## Dependence of the mean nearest-neighbour distance of ZrNi4As2 (P4_2/mnm) on the biaxial strain in the (001) plane and search for a target value

Calculations with PET-MAD-S 1.6, performed in UPET 0.3.1, are used to find the biaxial strain in the (001) plane that brings the mean nearest-neighbour distance of ZrNi4As2 (P4_2/mnm) to 2.389 Å within 0.002 Å. Runs can be carried out at -2, -1, 0, +1 and +2 % and at no other settings.

Starting at +1 %, the calculation yields 2.411 Å. Because stretching a crystal usually moves its atoms apart, and the current value is too high, the search was moved to 0 %. There, 2.400 Å was obtained.

The last two runs define a straight line that meets the target near -1.0 %. The closest setting that can be used is -1 %, which gives 2.389 Å. Since the deviation from 2.389 Å is within the tolerance, this setting was accepted and the search was terminated after three runs.

For reference, the full sequence of runs is provided in the table that follows.

| strain (%) | mean nearest-neighbour distance (Å) |
|---|---|
| 1 | 2.411 |
| 0 | 2.400 |
| -1 | 2.389 |